Tuning Ta3VO10 (Pm) to a set mean nearest-neighbour distance through the biaxial strain in the (001) plane

Target: a mean nearest-neighbour distance of 1.8514 Å for Ta3VO10 (Pm), within 0.0007 Å. The biaxial strain in the (001) plane is varied. Runs use PBE in VASP. Runs are available only at -1, 0, +1 and +2 %.

First run: 0 %, giving 1.8573 Å. This is above the target. To find the direction, a second run is made at -1 %. It gives 1.8657 Å. By a straight line through the last two results, the target lies near +0.7 %. So the next run is at +1 %. It gives 1.8535 Å. The last step moved toward the target but stopped short. A run further on, at +2 %, gives 1.8518 Å. This is within the tolerance. The search ends.